My goal was a density of 4.161 g/cm³ for Si4GeSnC2 (Pm), within 0.010 g/cm³, by adjusting the biaxial strain in the (100) plane. I did the calculations in VASP 6.6.1 at the PBEsol level. Of all the settings, only 0, +1.5, +3 and +4.5 % are open to me for runs.

I began with 0 %, which gave 4.225 g/cm³. The last result was too high, and since stretching a crystal usually lowers its density, +3 % was the sensible next setting. That run gave 4.075 g/cm³. From a linear estimate based on the last two results, the target should lie near +1.3 %. I ran the closest available setting, +1.5 %, and got 4.160 g/cm³. Close enough to the target, so I stopped here.